The aim here is to find the share of N replaced by As for which LaN (rock salt) has a volume per atom of 18.544 Å³, within 0.600 Å³, using r2SCAN calculations in VASP. Runs are limited to 0, 25, 50, 75 and 100 %, and no intermediate settings are available.

A first calculation is made at 25 % and gives 21.757 Å³.
As the result is too high and the direction of change is not yet known, a second calculation follows at 75 %. It yields 27.347 Å³.
The direction was wrong, so the search continues on the other side, at 0 %. It yields 18.609 Å³.
This agrees with the target of 18.544 Å³ within the tolerance, and the search ends after three runs.